## Matching a required surface energy within a set of films with (110) faces that contain germanium

The aim is to find, among 12 films with (110) faces that contain germanium, one with a surface energy of 1.81 J/m² to within 0.06 J/m². I compute the surface energy for one candidate at a time using PBEsol in Quantum ESPRESSO 7.5. From earlier calculations, I have the following values of mean nearest-neighbour distance for the candidates.

| candidate | crystal structure | film | mean nearest-neighbour distance (Å) |
|---|---|---|---|
| SiGeO4(110) | C222_1 | 5.0 Å | 1.6606 |
| HfPtGe(110) | half-Heusler | 4.3 Å | 2.5518 |
| Na2ZnGeO4(110) | C222_1 | 10.9 Å | 1.8979 |
| TiSiGe(110) | F222 | 6.3 Å | 2.4468 |
| ZrTiSi2Ge2(110) | F222 | 6.5 Å | 2.5145 |
| Zn2GeO4(110) | I-42d | 7.6 Å | 1.8075 |
| HfTiSi2Ge2(110) | F222 | 6.5 Å | 2.4843 |
| TiPtGe(110) | half-Heusler | 12.5 Å | 2.5200 |
| Si4GeC(110) | P-1 | 9.2 Å | 2.0037 |
| Ni2SiGe(110) | Pmc2_1 | 8.7 Å | 2.2779 |
| TiWSi2Ge2(110) | F222 | 4.1 Å | 2.4687 |
| NiPtSiGe(110) | P4mm | 9.4 Å | 2.3964 |

Since earlier results for films with (110) faces that contain germanium mostly pair a larger mean nearest-neighbour distance with a higher surface energy, I use the mean nearest-neighbour distance to pick which candidate to try.

A first calculation for Ni2SiGe(110) yields 1.62 J/m². With the result below the target, I move to NiPtSiGe(110), whose mean nearest-neighbour distance of 2.3964 Å is larger. The calculation gives 0.85 J/m². Against expectation, NiPtSiGe(110) moves the result away from the target. The mean nearest-neighbour distance clearly does not tell the whole story. Since the value is too low, the next candidate should have a larger mean nearest-neighbour distance. I take HfPtGe(110) (2.5518 Å), which yields 1.99 J/m². The last two results, joined by a straight line, place the target at a mean nearest-neighbour distance of roughly 2.5273 Å. I take TiPtGe(110), whose mean nearest-neighbour distance of 2.5200 Å is closest, and obtain 2.16 J/m². TiPtGe(110) does not follow the rule of thumb, indicating that factors other than the mean nearest-neighbour distance also count. Since the value is too high, the next candidate should have a smaller mean nearest-neighbour distance. I take TiSiGe(110) (2.4468 Å), which yields 1.85 J/m². This crystal is the one sought, as its value is close enough to 1.81 J/m² to meet the tolerance.